Searching among crystals of space group Pmmm for a given Fermi velocity

The task is to find, among 11 crystals of space group Pmmm, one whose Fermi velocity is 2.12 ×10⁵ m/s within 0.20 ×10⁵ m/s. Candidates are calculated one by one with LDA, using VASP 6.6.1.

Each candidate has a mean nearest-neighbour distance known from earlier calculations. These values appear in the following table.

```
candidate	mean nearest-neighbour distance (Å)
Co2NiPt	2.4043
CoNiCuPt	2.5295
TaCoRhRu	2.6389
ZrHfSi2	2.7071
CuPt3	2.6588
FeNi3	2.4203
Mn2FeCo	2.3674
RhIrWMo	2.7225
IrRuWMo	2.7249
TaNbSi2	2.5693
Ti2SiGe	2.6009
```

Earlier results for crystals of space group Pmmm show that those with a larger mean nearest-neighbour distance mostly have a higher Fermi velocity. This trend guides the choice of candidates.

1. For FeNi3, the first candidate, the calculation gives 2.59 ×10⁵ m/s.
2. The result lies above the target. The next candidate therefore has a smaller mean nearest-neighbour distance, namely Co2NiPt at 2.4043 Å, and gives 2.79 ×10⁵ m/s.
3. Against expectation, the calculation for Co2NiPt leads away from the target. Since the mean nearest-neighbour distance does not account for everything, more candidates have to be tried. Since the value exceeds the target, the search moves to Mn2FeCo, whose mean nearest-neighbour distance of 2.3674 Å is smaller. Its result is 2.18 ×10⁵ m/s.

Since this falls within the tolerance, the search is complete and this crystal is the answer.